## Ga3AlAs4 (P-43m): choice of biaxial strain in the (001) plane for a target density

The target is a density of 4.85 g/cm³ for Ga3AlAs4 (P-43m), with a tolerance of 0.01 g/cm³. The setting varied is biaxial strain in the (001) plane. Each run is an r2SCAN calculation in GPAW. Runs are available only at -1.2, 0, +1.2 and +2.4 %.

The search starts at +2.4 %. The result there is 4.73 g/cm³. The last result was too low. The choice of the next setting follows from the fact that stretching a crystal usually lowers its density. That setting is 0 %. It yields 4.85 g/cm³. That meets the target. The answer is 0 %, with 4.85 g/cm³.